# Selecting from crystals that contain yttrium by maximum zone-centre phonon frequency without LO shift

Which of 12 crystals that contain yttrium reaches a maximum zone-centre phonon frequency without LO shift of 264 cm⁻¹, within 40 cm⁻¹? We answer this with r2SCAN in the unnamed code, calculating one candidate at a time.

The following table lists the volume per atom for each candidate, taken from earlier calculations.

| candidate | structure | volume per atom (Å³) |
|---|---|---|
| Y2Sc3InN6 | C2/m | 12.689 |
| YTiGa | P4/nmm | 21.672 |
| YSc2In2N5 | R3m | 12.511 |
| Y2CN2O2 | P-3m1 | 13.912 |
| YAl4N5 | C2/m | 9.860 |
| YNbPb2O6 | Fm-3m | 14.645 |
| YAlO3 | P6_3/mmc | 11.754 |
| YS | rock salt | 21.099 |
| YAl2Si2 | P-3m1 | 20.023 |
| YB6 | Pm-3m | 9.766 |
| YIr5 | P6/mmm | 17.182 |
| YAlCO | P6_3mc | 13.380 |

For crystals that contain yttrium, earlier results link a larger volume per atom to a lower maximum zone-centre phonon frequency without LO shift in most cases, and the choice of the next candidate follows this trend.

First, we calculate YSc2In2N5 and obtain 621 cm⁻¹. That is too high, so the next candidate has a larger volume per atom: YNbPb2O6, at 14.645 Å³. It gives 845 cm⁻¹. With YNbPb2O6, the value moves away from the target, which shows that the volume per atom is not the only factor at work. To bring the value down, the next candidate is YAl2Si2, with a larger volume per atom of 20.023 Å³. It gives 382 cm⁻¹. From a straight line through the last two points, the target lies at a volume per atom near 21.394 Å³. The nearest remaining crystal, YTiGa at 21.672 Å³, returns 251 cm⁻¹. The result falls within the tolerance of the target, so this crystal is the one sought, found after four runs.